The aim is to find, among 11 crystals that contain scandium, a crystal whose band gap is 0.94 eV to within 0.10 eV. Candidates are calculated one after another using PBE in Quantum ESPRESSO.

The table below lists the formation energy of each candidate, taken from previous calculations.

| candidate | structure | formation energy (eV/atom) |
|---|---|---|
| ScTaGe2O6 | Fm-3m | -1.986 |
| ScNbSi2 | Pmn2_1 | -0.741 |
| YScO3 | R3c | -3.536 |
| Sc2GeTe3Se | Imm2 | -0.882 |
| Sc2AlGaSe6 | R3 | -1.135 |
| Sc2TaNbO8 | P2 | -3.130 |
| ScGa3In4N8 | Pm | -0.277 |
| Sc4Se2SO3 | C2 | -2.380 |
| LaScAl2O6 | Imm2 | -3.186 |
| Sc5Al2N7 | C2/m | -1.642 |
| ScInCu2O4 | P-31m | -1.730 |

Among crystals that contain scandium, a higher formation energy has in earlier results mostly gone together with a smaller band gap. The search makes use of this tendency.

Calculation begins with LaScAl2O6, which gives 3.75 eV. The result is too high, so a crystal with a higher formation energy is taken next: Sc2AlGaSe6, with a formation energy of -1.135 eV/atom. It gives 0.90 eV. Since the value is sufficiently close to the target of 0.94 eV, this is the crystal that was being looked for. The search required two runs.